**Screening crystals that contain magnesium by effective hole mass**

The task is to find, among 10 crystals that contain magnesium, a crystal whose effective hole mass is 3.4 mₑ to within 0.1 mₑ. I run PBEsol calculations in GPAW 26.7.0 for one candidate after another. All structures come from an earlier relaxation with PBE.

The table shows the band gap of the candidates, taken from earlier calculations.

```
candidate	band gap (eV)
BaSrMg4Bi4 (P-3m1)	0.423
Mg3CdTe2Se2 (Cmm2)	1.410
MgZn2CdTe4 (P3m1)	0.913
MgZn3Te2S2 (P3m1)	0.408
MgSiO3 (C2/c)	4.463
Mg4SiGeO8 (P3m1)	3.750
Mg5ZnSe6 (Cmmm)	0.580
LiMgP (Pnma)	0.513
Mg2HfTiO6 (R3m)	2.025
MgZn2CdSe4 (P-42m)	1.117
```

Earlier results for crystals that contain magnesium show that those with a larger band gap mostly have a larger effective hole mass. I use this to guide my choice.

The first candidate is Mg5ZnSe6. Its effective hole mass comes out as 0.5 mₑ.

The result lies below the target. Next I take Mg4SiGeO8, with a larger band gap of 3.750 eV, and obtain 3.4 mₑ.

This crystal meets the requirement, so no further candidates need to be checked.